We want to find the strain along [010] under uniaxial stress at which AlGaSbP (Pmm2) has a volume per atom of 24.68 Å³, give or take 0.02 Å³. To get there we run TPSS calculations in VASP. Keep in mind that runs are possible only at -3.6, -2.4, -1.2 and 0 %, and at no other setting.

At 0 %, our first calculation comes out at 24.84 Å³.

The value so far is too high. We know that stretching a crystal usually gives it more volume, so the next setting should be on the side this points to. That is -1.2 %, and it gives 24.68 Å³.

That falls within the tolerance, so we are done.